### Tuning the minimum direct gap of Mg2ZnO3 (Immm) by biaxial strain in the (001) plane

Calculations with PBE in FLEUR MaX-R8.1 were used to determine at which biaxial strain in the (001) plane the minimum direct gap of Mg2ZnO3 (Immm) came to 3.098 eV, within 0.040 eV. The structures used here had previously been relaxed with PBEsol. Runs could be performed only at 0, +1.5, +3 and +4.5 %.

At 0 %, the first run gave 3.612 eV. At the outermost setting the value was too high. This left the settings on one side only, and of these +1.5 % was taken next. It gave 3.366 eV. A linear estimate from the last two runs put the target at about +3.1 %, so the next run was made at the nearest available setting, +3 %. It gave 3.102 eV. This was within the tolerance, and the search ended there.